Task: find the pressure at which InTe (I4/mcm) has a density of 7.25 g/cm³ (tolerance 0.06 g/cm³). Method: PBE, in Quantum ESPRESSO. Only the settings 0, 2, 4 and 6 GPa are available for calculation.

First run, at 2 GPa: 6.54 g/cm³. It is known that pressure raises the density. With the value too low, the search moves to 6 GPa, which gives 7.26 g/cm³. 7.26 g/cm³ at 6 GPa is within the tolerance. Search finished after two runs. For exactly 7.25 g/cm³, interpolation between runs points to about 5.94 GPa.